## Matching the change in volume per atom of Co5Si3Ge2 (P4/mmm) to a target by changing the pressure

The aim is to find the pressure at which Co5Si3Ge2 (P4/mmm) has a change in volume per atom of -2.722 %, to within 0.100 %. Calculations use PBEsol in the unnamed code. Runs are possible only at 2, 4, 6 and 8 GPa.

The search begins at 2 GPa, which gives -0.964 %.

The first run used a setting at one end of the range. Its result was too high. Only settings on one side remain, so the next run uses 6 GPa. It gives -2.719 %.

The value -2.719 % at 6 GPa meets the target of -2.722 %. This took two runs.